The task is to find the strain along [001] under uniaxial stress at which Mg2SiGeO6 (Cc) has a minimum direct gap of 3.55 eV, to within 0.01 eV. I use LDA in GPAW for the runs. I took the structures from an earlier relaxation with r2SCAN. The available settings are -2.4, -1.2, 0, +1.2 and +2.4 %. I cannot run the calculation at any other value.

At 0 %, the first calculation yields 3.53 eV. This is too low. To learn which way to move, I run a second point at -2.4 %, which gives 3.58 eV.

Drawing a straight line through the last two points, I expect the target at about -1.0 %. The run at -1.2 %, the nearest setting, gives 3.55 eV. With that, the target is met and no further runs are needed.

The following table gives the complete sequence of runs, in the order I ran them.

```
strain (%)  minimum direct gap (eV)
0                              3.53
-2.4                           3.58
-1.2                           3.55
```